# Search over the share of Ni replaced by Al for a target lattice parameter a of Ni6SiGe (P4/mmm)

The share of Ni replaced by Al at which the lattice parameter a of Ni6SiGe (P4/mmm) reaches 3.57 Å, within 0.01 Å, is sought by calculations with SevenNet-0 in SevenNet 0.13.0. No settings other than 0, 4.17, 8.33 and 16.67 % were considered in the runs.

A first run at 8.33 % gives 3.63 Å. As the result is too high and its dependence on the setting is not yet known, 0 % is tried as a second point. It yields 3.54 Å.

A linear estimate from the last two runs places the target at about 2.8 %, so the nearest available setting, 4.17 %, is used. It gives 3.57 Å. The target is thus met within the tolerance after three runs.